### Comparing crystals that contain aluminium against a target bulk modulus

Calculations with MACE-MPA-0, run in MACE, are made one candidate at a time to find which of 9 crystals that contain aluminium reaches a bulk modulus of 105.59 GPa, within 3.00 GPa. Earlier calculations give the formation energy for every candidate, as shown in the table.

| candidate | formation energy (eV/atom) |
|---|---|
| Eu2ZnAl3 (R-3m) | -0.383 |
| ScVAlAs (Pmn2_1) | -0.452 |
| Al4Ag3 (R3m) | -0.038 |
| Ti2AlAs (Imm2) | -0.502 |
| Li4AlGa3O8 (C2) | -2.332 |
| Ta6AlSiC4 (P-6m2) | -0.588 |
| Zr6AlSnC2 (Fm-3m) | -0.581 |
| AlGa3Bi3P (Pmm2) | -0.043 |
| ScZr3Al12 (P4mm) | -0.459 |

Among crystals that contain aluminium, a higher formation energy mostly goes with a lower bulk modulus, according to earlier results. The search uses this to choose the next candidate.

We start with Al4Ag3, which gives 80.20 GPa. The result lies below the target. The next candidate therefore has a lower formation energy: Eu2ZnAl3, at -0.383 eV/atom, which gives 51.57 GPa. Contrary to the rule of thumb, Eu2ZnAl3 took the value further from the target. The formation energy is clearly not all that counts, and the search continues. Since the value is too low, we turn to Ta6AlSiC4, with a lower formation energy of -0.588 eV/atom. The result is 264.42 GPa. A linear estimate based on the last two results points to a formation energy of about -0.435 eV/atom, and ScVAlAs, the nearest remaining candidate at -0.452 eV/atom, yields 104.33 GPa. This crystal is the one that was looked for, and the search ends here.